The question is at which biaxial strain in the (001) plane the maximum zone-centre phonon frequency without LO shift of SnPbO2 (P4/nmm) reaches 481.33 cm⁻¹, within 2.00 cm⁻¹. Calculations with PBE+D3(BJ) in VASP answer it. Runs are available only at -1.6, -0.8, 0, +0.8 and +1.6 %.

Run one is at +1.6 % and gives 465.37 cm⁻¹. The starting setting was the most extreme one available. Its value fell short of the target. Settings on the far side do not exist, so the search moved the other way. With 0 %, the value is 482.37 cm⁻¹. The target of 481.33 cm⁻¹ is reached within the tolerance. The search ends here after two runs. Interpolation between the runs puts an exact 481.33 cm⁻¹ at about +0.098 %.